### Screening crystals that contain oxygen for a target density

Here the question is which of 14 crystals that contain oxygen reaches a density of 4.26 g/cm³, give or take 0.20 g/cm³. The density is computed for one candidate at a time, with PBE in Quantum ESPRESSO 7.5. The table gives the known mean atomic mass of every candidate.

```
candidate         structure  mean atomic mass (u)
CrBiPO               P4/nmm                    77
ScGa2InO6                Cm                    40
MnCO3                  R-3c                    23
Ca3GeO                Pm-3m                    42
AlNO4                   I-4                    17
BaSrTi2O6                Pm                    42
VWO4                   Cmmm                    50
InCuIr4O8             F-43m                    77
In2CO                  Imma                    64
Li8PbO6                 R-3                    24
Al3GaO6                 R-3                    25
SnO2               P6_3/mmc                    50
SrMnO3     cubic perovskite                    38
MgZnO2                 P3m1                    30
```

The choice is guided by earlier results for crystals that contain oxygen, in which a higher mean atomic mass mostly goes with a higher density.

We start with BaSrTi2O6, which gives 5.37 g/cm³. The result is too high. Going to a lower mean atomic mass leads us to MgZnO2 (mean atomic mass 30 u), with a result of 4.12 g/cm³. This crystal meets the target within the tolerance, and no further candidates need to be checked.